### Finding the biaxial strain in the (0001) plane that gives ZnO (wurtzite) a chosen isotopically pure lattice thermal conductivity at 300 K

At what biaxial strain in the (0001) plane does the isotopically pure lattice thermal conductivity at 300 K of ZnO (wurtzite) reach 53.98 W/(m K), within 0.70 W/(m K)? Calculations with PET-MAD-S 1.6 in UPET answer this. Runs are possible only at 0, +1.2, +2.4 and +3.6 %.

The first run, at 0 %, gives 62.19 W/(m K). The result is too high, and the first run sat at the edge of the range. So only one direction is left. Running +1.2 % gives 59.06 W/(m K). By a linear estimate, the target lies at about +3.1 %. The closest available setting is +3.6 %, and it gives 47.26 W/(m K). A straight line through the last two results points to +2.2 %. The nearest setting we can use is +2.4 %. It gives 53.73 W/(m K). With 53.73 W/(m K), the run at +2.4 % meets the target of 53.98 W/(m K). In total, four runs were needed.